The target is a density of 8.481 g/cm³ for Al3Cu3Ru4 (Cm), within 0.004 g/cm³. We calculate with PET-OMat-S in UPET 0.3.1 to locate the biaxial strain in the (001) plane that gives it. Runs are available at -0.8, 0, +0.8 and +1.6 % and at no other setting.

At 0 %, the first calculation yields 8.443 g/cm³. With the value too low, the study turns to the side that the physics favours, because stretching a crystal usually lowers its density. It runs −0.8 % and obtains 8.479 g/cm³. The value is close enough to the target, so the search concludes after two runs.